**Looking through crystals of space group C2/c that contain carbon for the minimum direct gap we are after**

Among 9 crystals of space group C2/c that contain carbon, which one has a minimum direct gap close to 3.4 eV? We accept anything within 0.1 eV. Each run is a PBEsol calculation in Quantum ESPRESSO 7.5.

From earlier calculations, we already know the volume per atom of each candidate. Here they are.

\begin{tabular}{lr}
\hline
candidate & volume per atom (Å³) \\
\hline
SrC2S2N2 & 18.504 \\
CO2 & 7.709 \\
MgC2 & 11.920 \\
SrTe2C2N2 & 22.948 \\
BaC2 & 22.674 \\
Li2CO3 & 9.707 \\
SrSe2C2N2 & 20.011 \\
SrC2 & 18.629 \\
CaC2 & 15.518 \\
\hline
\end{tabular}

Earlier results give us a hint for crystals of space group C2/c that contain carbon. Those with a larger volume per atom mostly have a smaller minimum direct gap. We let this guide the choice.

We calculate SrSe2C2N2 first and get 3.2 eV.

We fell short. So we pick SrC2, which has a smaller volume per atom of 18.629 Å³. The result is 2.3 eV.

With SrC2, we got further from the target. The rule of thumb did not hold here. The volume per atom clearly is not the whole story. We fell short. So we pick MgC2, which has a smaller volume per atom of 11.920 Å³. The result is 3.4 eV.

This meets 3.4 eV within the tolerance. So the search has found its crystal.